LuAuGe (P6_3mc): locating a target c-axis Drude plasma energy as a function of pressure

The pressure at which the c-axis Drude plasma energy of LuAuGe (P6_3mc) reaches 1.503 eV, within 0.010 eV, is determined from PBEsol calculations performed with VASP 6.6.1. Calculations were restricted to 0, 4, 8 and 12 GPa.

The search is started at 0 GPa, where 1.284 eV is obtained.

The value from the first run at an extreme setting was found to be too low, which left settings on one side only. 8 GPa was taken next and gave 1.503 eV.

The target of 1.503 eV is thus met within the tolerance, and no further runs were required.